Search for a given shear modulus among crystals that contain cobalt

Calculations with PET-OMat-S in UPET 0.3.1, done one candidate at a time, are used to find which of 12 crystals that contain cobalt has a shear modulus of 36.87 GPa within 3.00 GPa. Below, the volume per atom of each candidate is given as found in earlier calculations.

```
candidate      structure  volume per atom (Å³)
Co2PdPtO4           C2/m                10.494
Mn2Co5Pt3           P3m1                12.595
CoNi6               C2/m                10.773
TiCo4W              Pmma                12.097
TiAlCoRh            Pmmm                13.478
AlGaCo2Cu2Ru2       P4mm                12.512
CoMo3              Pm-3n                14.493
CoCuSn2           Pmn2_1                17.199
MnFeCoNi            Pmm2                10.711
HfCoRuSi2           Cmme                14.499
Mn3CoB4               Pm                 8.207
Cd3CoAgPt3          P4mm                17.064
```

For crystals that contain cobalt, earlier results show that the shear modulus is mostly lower where the volume per atom is larger. This rule guides which candidate comes next.

Starting with CoNi6 gives 96.68 GPa. With the result too high, HfCoRuSi2 is chosen for its larger volume per atom of 14.499 Å³. It returns 81.80 GPa. Too high a value calls for a larger volume per atom. The candidate CoCuSn2, with 17.199 Å³, is calculated next and gives 31.15 GPa. On a straight line through the previous two results, the target falls at a volume per atom of about 16.894 Å³. Next is Cd3CoAgPt3 (17.064 Å³), giving 37.65 GPa. This crystal matches the target of 36.87 GPa and is the one that was looked for. The search ends after four runs.